A crystal with a minimum direct gap of 2.8 eV, to within 0.1 eV, is to be found among 12 crystals that contain potassium. Each candidate is calculated in turn with HSE06@PBE in GPAW. Prior to these calculations, all structures were relaxed with r2SCAN.

The candidates are listed below together with their known mean atomic mass.

\begin{tabular}{lrr}
\hline
candidate & structure & mean atomic mass (u) \\
\hline
K2SnCl6 & P2\_1/c & 45.5 \\
K2AgSbF6 & Fm-3m & 42.2 \\
K2SnPbCl6 & P4/mmm & 61.7 \\
K2CO3 & P2\_1/c & 23.0 \\
CsKSnH6O6 & R3 & 26.2 \\
K2PtBr6 & Fm-3m & 83.6 \\
KPbCl3 & cubic perovskite & 70.5 \\
KCdCO3F & P-6m2 & 32.9 \\
K2GeSnI6 & Pm & 103.1 \\
KSn2Cl5 & I4/mcm & 56.7 \\
K2Te & antifluorite & 68.6 \\
K2GeSnCl6 & Pm & 48.2 \\
\hline
\end{tabular}

Among crystals that contain potassium, a higher mean atomic mass has mostly been found together with a smaller minimum direct gap in earlier results, and the selection was guided accordingly.

The first candidate is CsKSnH6O6, and its minimum direct gap comes out as 5.5 eV. The last value lies above the target. Moving to a higher mean atomic mass, KPbCl3 (70.5 u) is calculated, and 2.8 eV is obtained. The target 2.8 eV is thereby met, so this crystal was taken as the one looked for.